# Sheets that contain zirconium with a desired band gap

The target is a band gap of 2.26 eV within 0.09 eV. Candidates are 14 sheets that contain zirconium, calculated successively with optB88-vdW in SIESTA 5.4.2.

Earlier calculations give the mean nearest-neighbour distance of each candidate:

| candidate | form | mean nearest-neighbour distance (Å) |
|---|---|---|
| ZrHfP2ICl | single layer | 2.6331 |
| ZrHfS4 | single layer | 2.5580 |
| ZrWSe2S2 | single layer | 2.5258 |
| ZrSnN2Cl2 | 2 layers | 2.3496 |
| ZrHfO4 | single layer | 2.1094 |
| ZrMoS4 | single layer | 2.4783 |
| ZrSe2 | single layer | 2.7105 |
| ZrPtSe2S2 | single layer | 2.5157 |
| Zr2HfSe6 | single layer | 2.6984 |
| ZrHfSe2S2 | single layer | 2.5964 |
| ZrHfSb2ICl | single layer | 2.7536 |
| ZrHfBi2ICl | single layer | 2.7942 |
| ZrSnSe2S2 | single layer | 2.6122 |
| ZrSeS | single layer | 2.6215 |

For sheets that contain zirconium, earlier results link a larger mean nearest-neighbour distance mostly to a smaller band gap. This guides the selection.

The calculation begins with ZrHfSb2ICl and yields 0.00 eV. The result falls short of the target. Next is ZrSnN2Cl2, with a smaller mean nearest-neighbour distance of 2.3496 Å, which yields 1.12 eV. To raise the result, the next candidate has a smaller mean nearest-neighbour distance: ZrHfO4 at 2.1094 Å, yielding 4.35 eV. No untried candidate has a mean nearest-neighbour distance between 2.1094 Å and 2.3496 Å, the interval implied by the results so far and by the rule guiding the search. The search therefore ends without a match. The closest result is 1.12 eV, for ZrSnN2Cl2.